### Determination of the biaxial strain in the (0001) plane that gives WS2 (P6_3/mmc) a specified effective hole mass

The question considered here is the biaxial strain in the (0001) plane at which WS2 (P6_3/mmc) attains an effective hole mass of 0.584 mₑ, with a tolerance of 0.008 mₑ. Calculations with optB88-vdW, carried out in SIESTA, are used to answer it. Calculations are available only at -1.5, 0, +1.5 and +3 %.

At +1.5 %, the starting point, the calculation gives 0.633 mₑ.

Since the result exceeds the target and the direction of the dependence is not yet known, a further run follows at 0 %. The result there is 0.690 mₑ.

A straight line through the last two runs reaches the target at about +2.8 %. The nearest available setting lies at +3 %, where the result is 0.589 mₑ.

This is within the tolerance of the target, and the search ends here.